### Matching a wanted formation energy among crystals that contain bismuth

To find which of 12 crystals that contain bismuth reaches a formation energy of −2.7967 eV/atom, to within 0.1000 eV/atom, the candidates go through PBEsol calculations in GPAW one at a time.

From earlier calculations, the volume per atom of each candidate is already known:

```
candidate    structure  volume per atom (Å³)
CuBiTeSe           R3m                 30.00
K2NaBiF6        P4/mmm                 18.71
AlIn3Bi4          P3m1                 36.25
LaAl2BiO6     P4_2/mcm                 10.80
GaInBi2O6        P-6m2                 14.39
CsRbAgBiBr6       P4mm                 35.90
Ce2AlBiO6       P4/mmm                 13.52
PbBiP12            P-1                 18.33
LaBi         CsCl type                 31.55
ZnSnBi2            R3m                 33.62
TiBiO3             R3m                 12.41
AgAu2Bi          P-6m2                 22.50
```

Earlier results for crystals that contain bismuth show that those with a larger volume per atom mostly have a higher formation energy. This guides the choice of the next candidate.

The search starts with K2NaBiF6, whose formation energy turns out to be −2.5561 eV/atom. The result lies above the target. We move to a crystal with a smaller volume per atom, PbBiP12 (18.33 Å³), and get 0.1275 eV/atom. The result for PbBiP12 moved away from the target, against the rule of thumb, so volume per atom is not all that counts. The search continues. Since the result is too high, the search turns to LaAl2BiO6, whose volume per atom is smaller at 10.80 Å³. Its result is −2.7479 eV/atom. That is close enough to the target to end the search, after three runs, with this crystal.